This section searches 11 crystals that contain nitrogen for a density of 8.960 g/cm³, with a tolerance of 0.200 g/cm³. The density is calculated for each candidate in turn, with MACE-MPA-0 in MACE 0.3.16.

Already available for all candidates is the mean atomic mass, listed here:

| candidate | structure | mean atomic mass (u) |
|---|---|---|
| BeGeN2 | I-42d | 27.4 |
| AlTlNi6N2 | P4/mmm | 61.2 |
| Zr4CN | Cmmm | 65.2 |
| Zr2Hf2CN3 | R-3m | 74.2 |
| ZrHf2VN4 | Cmmm | 69.4 |
| Hf3WMo2N6 | P3 | 82.9 |
| HoN | rock salt | 89.5 |
| NbN | P-62m | 53.5 |
| TaNb3N4 | C2/m | 64.5 |
| ScAl4InN6 | Cm | 29.3 |
| Sc3InN4 | Pm-3m | 38.2 |

In earlier results for crystals that contain nitrogen, mean atomic mass and density have mostly risen together, a higher mean atomic mass going with a higher density. This helps decide which candidate to try.

The first candidate is BeGeN2, with a density of 4.811 g/cm³. Too low, so AlTlNi6N2 is tried next, with a higher mean atomic mass of 61.2 u. Its result is 8.919 g/cm³. Since the value is within the tolerance, this crystal is the answer, and no further crystals need to be checked.